The task: find the biaxial strain in the (001) plane at which LiInO2 (I4_1/amd) has an in-plane stress of −6.88 GPa, give or take 0.90 GPa. Calculations with PBEsol+D3(BJ), run in SIESTA 5.4.2, will answer it. In this tutorial, the only settings we can run are -3, -1.5, +1.5 and +3 %.

As a first run, we take −3 %. This gives −8.75 GPa.

So far the value is too low. Since more stretching needs more tensile stress, the next setting should lie on the side this points to, so we try −1.5 %. It gives −4.35 GPa. Since −3 % and −1.5 % are neighbouring settings and their results lie on opposite sides of −6.88 GPa, there is nothing in between to try, and neither result is within the tolerance. The best we can report is −3 %, with −8.75 GPa. Linear interpolation between the two gives about −2.4 % as the point where the target would be reached.